This memo records a search for the biaxial strain in the (100) plane at which GeO2 (rutile) has a volume per atom of 9.31 Å³, within 0.02 Å³, using PBEsol in GPAW. The accessible settings are limited to -3.6, -2.4, -1.2 and 0 %.

Run 1 at 0 %: 9.49 Å³. The current value is too high. Since stretching a crystal usually gives it more volume, the next run uses −1.2 %. It gives 9.39 Å³. The last two runs, joined by a straight line, give an estimate of about −2.2 %. The next run is at −2.4 %, the nearest setting available, and gives 9.30 Å³. This is within tolerance of the target, and the search ends.